## The maximum zone-centre phonon frequency without LO shift across crystals that contain nitrogen and how to locate a target value

Using tblite 0.8.0 with GFN1-xTB, we calculate the maximum zone-centre phonon frequency without LO shift of one candidate at a time until one of the 11 crystals that contain nitrogen comes within 30.00 cm⁻¹ of 357.37 cm⁻¹. Before starting, it helps to look at what is already known. The mean nearest-neighbour distance of each candidate has been calculated before and is given below.

```
candidate,structure,mean nearest-neighbour distance (Å)
B2PN,I-42d,1.72
Al4As2PN,I-4,2.16
AlGa4As4N,I-4m2,2.36
B6PN5,R32,1.50
AlB3PN3,P3m1,1.70
B3P2N,P3m1,1.79
HfTi5C2N2,C2,2.05
B3AsN2,Cm,1.56
Ti2N,CdI2 type,2.10
B5P4N,R3m,1.86
Si2PbN4,I-42d,1.81
```

Earlier results for crystals that contain nitrogen show that those with a larger mean nearest-neighbour distance mostly have a lower maximum zone-centre phonon frequency without LO shift. We use this to guide the choice. The first candidate is B2PN, and its maximum zone-centre phonon frequency without LO shift comes out as 896.51 cm⁻¹. Too high. We therefore choose Al4As2PN, with a larger mean nearest-neighbour distance of 2.16 Å, and obtain 457.90 cm⁻¹. Fitting a straight line through the last two points, we aim for a mean nearest-neighbour distance of about 2.26 Å. That leads us to AlGa4As4N (2.36 Å), which gives 369.91 cm⁻¹. This crystal meets the target of 357.37 cm⁻¹ within the tolerance, so it is the one we were looking for. The search took three runs.